The target is a lattice parameter c of 3.2844 Å for NbB2 (P6/mmm), with a tolerance of 0.0100 Å. The setting varied is the share of Nb replaced by V. Each run uses PBEsol in VASP. Runs were possible only at the settings 0, 33.3, 66.7 and 100 %.

The first run, at 66.7 %, gives 3.1109 Å. This undershoots the target. To learn which way to move, we try 100 %. The result is 2.9880 Å. A linear estimate from the last two points puts the target near 20 %. We run at 33.3 %, the closest setting available. The result is 3.2106 Å. Fitting a straight line to the last two runs points to about 11 %. We take 0 % as the nearest option. The result is 3.2867 Å. The tolerance is met, and the search stops after four runs.